**Searching crystals that contain sulfur for a wanted band gap**

This entry records a search among 9 crystals that contain sulfur for a band gap of 1.41 eV, within 0.03 eV. I run HSE06 in PySCF 2.15.1 for one candidate at a time. The geometries come from an earlier relaxation with rVV10. For each candidate the table gives the known mean atomic mass.

```
candidate        mean atomic mass (u)
WMoTe2S2 (P3m1)                  99.9
WMoTeS3 (P3m1)                   83.9
MoS2 (R3m)                       53.4
WMoS4 (P-6m2)                    68.0
Sn2SeS (Pmn2_1)                  87.1
Ge4TeSe2S (Pm)                   76.0
Ge2SeS (Pmn2_1)                  64.1
WMoTe3S (P3m1)                  115.8
WS2 (P6_3/mmc)                   82.7
```

For crystals that contain sulfur, earlier results suggest that the band gap is mostly smaller when the mean atomic mass is higher. I pick the next candidate with this in mind.

1. My first calculation is for Ge4TeSe2S. The result is 1.14 eV.
2. Too low, so I move to a lower mean atomic mass and pick MoS2 (53.4 u). The result is 1.40 eV.

MoS2 meets the target with 1.40 eV, after two runs.